For MgCdS2 (P3m1), the share of S replaced by Se is adjusted until the mean nearest-neighbour distance comes to 2.53 Å, within 0.01 Å. The mean nearest-neighbour distance is calculated with PET-OMAD-S in UPET. Runs are available only at 0, 25, 50, 75 and 100 %.

At 0 %, the first run gives 2.47 Å. The starting setting was the most extreme one available. Its value fell short of the target. Settings on the far side do not exist, so the search moved the other way. With 25 %, the value is 2.48 Å. The last change helped, but not enough. The next setting is 50 %. There the value is 2.51 Å. A linear estimate from the last two runs puts the target near 67 %. The closest setting is 75 %, which gives 2.53 Å. The target of 2.53 Å is reached within the tolerance. The search ends here after four runs.

The table below lists all runs described above, in the order in which they were made.

| share replaced (%) | mean nearest-neighbour distance (Å) |
|---|---|
| 0 | 2.47 |
| 25 | 2.48 |
| 50 | 2.51 |
| 75 | 2.53 |